Runs with PBEsol in Quantum ESPRESSO 7.5 are made on 9 crystals that contain barium, one candidate at a time, to find one with a maximum zone-centre phonon frequency without LO shift of 201.7 cm⁻¹ to within 30.0 cm⁻¹. From earlier work, the volume per atom of each candidate is as follows.

```
candidate,structure,volume per atom (Å³)
Ba2NF,R-3m,22.50
Ba2ZnWO6,Fm-3m,13.29
Ba2ZnB2O6,R-3m,12.34
BaS,P6_3/mmc,38.54
Ba2PI,R-3m,38.88
BaH2,P6_3/mmc,16.20
BaTaSe2,P-6m2,26.16
BaHfN2,R3m,19.37
BaSrH4,P4/mmm,18.25
```

The choice is steered by earlier results for crystals that contain barium, in which volume per atom and maximum zone-centre phonon frequency without LO shift mostly move in opposite directions, a larger volume per atom going with a lower maximum zone-centre phonon frequency without LO shift. We begin with BaH2. Its maximum zone-centre phonon frequency without LO shift is calculated as 955.6 cm⁻¹. That is too high, so a crystal with a larger volume per atom is next: BaS, whose volume per atom is 38.54 Å³. It gives 184.9 cm⁻¹. This crystal meets the target of 201.7 cm⁻¹, so no further candidates need checking.